**Adjusting strain along [010] under uniaxial stress to reach a target uniaxial stress for Al4GaP5 (Imm2)**

This section determines the strain along [010] under uniaxial stress for which the uniaxial stress of Al4GaP5 (Imm2) is 1.404 GPa within 0.100 GPa. All runs use r2SCAN in VASP. Runs are available at -1, -0.5, +0.5 and +1 % and at no intermediate or further settings.

The first run, at -1 %, gives -1.425 GPa. The result so far is too low. Since more stretching needs more tensile stress, the next run used -0.5 %, which gave -0.708 GPa. A linear estimate from the last two results gives about +0.97 %. The closest setting that can be used is +1 %, and it gives 1.367 GPa. This meets the target within the tolerance. The search stops here, with three runs made in total.

All runs described above are summarised in the following table in chronological order.

```
strain (%),uniaxial stress (GPa)
-1,-1.425
-0.5,-0.708
1,1.367
```